The question: which of 16 crystals that contain nitrogen has a mean nearest-neighbour distance of 1.98 Å, within 0.02 Å? The mean nearest-neighbour distance is calculated with LDA in VASP, for one candidate at a time. The mean atomic mass of each candidate is known in advance. Here it is.

<table>
<tr><th>candidate</th><th>structure</th><th>mean atomic mass (u)</th></tr>
<tr><td>ZrHf5C3N3</td><td>Cm</td><td>88</td></tr>
<tr><td>Hf4CN3</td><td>Cmmm</td><td>96</td></tr>
<tr><td>LiSi2N3</td><td>Cmc2_1</td><td>18</td></tr>
<tr><td>Sc2AlInN4</td><td>Pmm2</td><td>36</td></tr>
<tr><td>HfNbV2N4</td><td>P3m1</td><td>54</td></tr>
<tr><td>Li5InTeN2</td><td>P4/mmm</td><td>34</td></tr>
<tr><td>TiMoCN</td><td>P3m1</td><td>42</td></tr>
<tr><td>P3N5</td><td>Imm2</td><td>20</td></tr>
<tr><td>TiRu2MoN2</td><td>P4mm</td><td>62</td></tr>
<tr><td>Zr2HfC2N</td><td>P3m1</td><td>66</td></tr>
<tr><td>NbN</td><td>P6_3/mmc</td><td>53</td></tr>
<tr><td>HfTi2CN2</td><td>I4/mmm</td><td>52</td></tr>
<tr><td>NbN</td><td>wurtzite</td><td>53</td></tr>
<tr><td>Ta2MoCN2</td><td>Amm2</td><td>83</td></tr>
<tr><td>Hf2Ti2C3N</td><td>R3m</td><td>63</td></tr>
<tr><td>Li2CN2</td><td>I4/mmm</td><td>11</td></tr>
</table>

In crystals that contain nitrogen, mean atomic mass and mean nearest-neighbour distance mostly move together. Those with a higher mean atomic mass tend to have a larger mean nearest-neighbour distance. We choose with this in mind.

We begin with ZrHf5C3N3. It gives 2.24 Å. That is too high. So we pick a crystal with a lower mean atomic mass: TiRu2MoN2, whose mean atomic mass is 62 u. It gives 1.99 Å. The search ends here. This crystal is the one.